The question here is at which biaxial strain in the (001) plane the minimum direct gap of AlGaIn2N4 (I-4) reaches 1.715 eV, within 0.020 eV, and calculations with GLLB-SC in GPAW are used to answer it. The crystal structures used here had been relaxed beforehand with PBEsol. At our disposal are runs at the settings -1.5, 0, +1.5 and +3 % and at no others, and it is within this set that the answer has to be found.

The first run, at 0 %, gives 2.016 eV. As the result is too high and one run is not enough to tell the direction, we try +1.5 % next, which gives 1.848 eV. Taking the last two results as lying on a straight line gives an estimate of about +2.7 % for the target. The closest setting available is +3 %, where the calculation gives 1.701 eV. The value is within the tolerance, so the search stops at this point.

Taken together, the runs form the sequence set out in the following table.

```
strain (%)  minimum direct gap (eV)
0                             2.016
1.5                           1.848
3                             1.701
```